Search over thickness of a film with (110) faces for AgGaS2 (I-42d). Target electron affinity: 4.44 eV ± 0.02 eV. Method LDA, program GPAW. Structures were relaxed beforehand with PBEsol. Only 4, 6, 8 and 10 Å are open for calculation.

The starting run, at 8 Å, yields 4.51 eV.

Too high, and the direction is not yet known. Second run at 6 Å: 4.44 eV. This is within tolerance of the target, so the search ends.